Volume per atom of Al2PN (P3m1) as a function of pressure

At which pressure does the volume per atom of Al2PN (P3m1) reach 13.130 Å³, within 0.090 Å³? r2SCAN calculations in VASP 6.6.1 answer this. The entries for this crystal cover 0, 5, 10, 15 and 20 GPa and no other settings.

First run: 0 GPa, giving 14.966 Å³. The last result is too high. As pressure lowers the volume per atom, the next candidate is 10 GPa, whose run gives 13.938 Å³. The last two results, joined by a straight line, point to about 17.9 GPa. At 20 GPa, the nearest setting, the result is 13.168 Å³. This value is close enough to 13.130 Å³, so no further runs are needed. Total: three runs.